The search concerned 12 crystals of space group I-42d that contain arsenic. A minimum optical phonon frequency of 64.88 cm⁻¹, with a tolerance of 2.00 cm⁻¹, was to be found, and the candidates were calculated one at a time at the PET-OMAD-S level with UPET. From earlier calculations, the following values of bulk modulus are available for the candidates.

| candidate | bulk modulus (GPa) |
|---|---|
| In2BiAs | 42 |
| GaAlAs2 | 65 |
| Ga2AsP | 71 |
| CuAsN2 | 161 |
| CdSnAs2 | 54 |
| CdSiAs2 | 65 |
| MgSiAs2 | 60 |
| BSi2As | 106 |
| BeSnAs2 | 63 |
| ZnGeAs2 | 65 |
| In2AsP | 59 |
| ZnSiAs2 | 71 |

In earlier results for crystals of space group I-42d that contain arsenic, candidates with a higher bulk modulus mostly showed a higher minimum optical phonon frequency as well. The search is directed accordingly.

A first calculation for In2AsP gave 56.72 cm⁻¹.

The value falls short of the target. Accordingly, GaAlAs2, whose bulk modulus is higher at 65 GPa, was calculated next and yielded 77.33 cm⁻¹.

The value exceeds the target. Accordingly, MgSiAs2, whose bulk modulus is lower at 60 GPa, was calculated next and yielded 66.24 cm⁻¹.

This crystal is therefore the one that was sought, and the search is ended.